We want the biaxial strain in the (0001) plane at which HfS2 (CdI2 type) has a mean nearest-neighbour distance of 2.5183 Å, give or take 0.0010 Å. The runs below use PBE+D3(BJ) in VASP. Only the following settings are available for the runs: -3.6, -2.4, -1.2 and 0 %.

The run at -3.6 % is the starting point, and it yields 2.5090 Å. At this point the result is too low. The physics helps here: stretching a crystal usually moves its atoms apart. So -1.2 % is the sensible next step, and it returns 2.5267 Å. A linear estimate from the last two runs says about -2.3 %. So the next run is at -2.4 %, the nearest available, giving 2.5178 Å. The result is within the tolerance around the target, which ends the search after three runs.

To keep things easy to follow, all runs are collected below in the order they were done.

```
strain (%)  mean nearest-neighbour distance (Å)
-3.6                                     2.5090
-1.2                                     2.5267
-2.4                                     2.5178
```